**A scan over the strain along [111] under uniaxial stress to reach a wanted transverse strain for TaC (rock salt)**

Using CP2K with PBE, we search for the strain along [111] under uniaxial stress at which TaC (rock salt) has a transverse strain of 0.324 %, to within 0.060 %. Runs can be done at -2, -1, +1 and +2 %, but not at any setting in between or beyond.

The search begins at +2 %, with a result of -0.541 %.
So far the value is too low. Since a crystal that is stretched in one direction usually shrinks across it, the next setting to try is +1 %, which gives -0.278 %.
Drawing a straight line through the last two points puts the target near -1.3 %, so we run at -1 %, the closest setting available, and get 0.286 %.
This lies within the tolerance, and we stop here after three runs.

Here is the full list of runs, kept in the order in which we made them.

| strain (%) | transverse strain (%) |
|---|---|
| 2 | -0.541 |
| 1 | -0.278 |
| -1 | 0.286 |